## The minimum direct gap of crystals with the zinc-blende structure and the search for a target value

Among 11 crystals with the zinc-blende structure, one with a minimum direct gap of 4.424 eV (tolerance 0.100 eV) is sought. Each candidate is calculated in turn with G0W0@PBE in VASP. All structures had been relaxed with PBEsol first. Candidates with their known mean atomic mass:

| candidate | mean atomic mass (u) |
|---|---|
| MgSe | 51.64 |
| BAs | 42.87 |
| BP | 20.89 |
| ZnTe | 96.49 |
| ZnS | 48.72 |
| CaTe | 83.84 |
| SiSn | 73.40 |
| ZnSe | 72.18 |
| SiC | 20.05 |
| BN | 12.41 |
| BaS | 84.70 |

Earlier results for crystals with the zinc-blende structure show that those with a higher mean atomic mass mostly have a smaller minimum direct gap. This guides the choice. For MgSe, tried first, the minimum direct gap comes out at 4.163 eV. Below the target, so a lower mean atomic mass is needed: ZnS, at 48.72 u, gives 3.372 eV. The rule of thumb fails for ZnS: its result is further from the target. Mean atomic mass does not settle it, so the search continues. Being below the target, this calls for a candidate with a lower mean atomic mass. BAs, at 42.87 u, gives 4.106 eV. Too low, hence BP, with mean atomic mass 20.89 u, which is lower. It gives 4.341 eV. This matches 4.424 eV within the tolerance, so this crystal is the one looked for.